**Tuning the Fermi velocity of AlIr (CsCl type) through the pressure**

We look for the pressure that gives AlIr (CsCl type) a Fermi velocity of 4.27 ×10⁵ m/s, within 0.01 ×10⁵ m/s, using r2SCAN calculations in the unnamed plane-wave code. The available runs cover 0, 2, 6 and 8 GPa and nothing in between.

Starting from 0 GPa, the calculation gives 4.23 ×10⁵ m/s. The search began at one boundary of the settings, where the value proved too low. Moving to the only side left, it tries 2 GPa and finds 4.27 ×10⁵ m/s. This lies close enough to the target to end the search.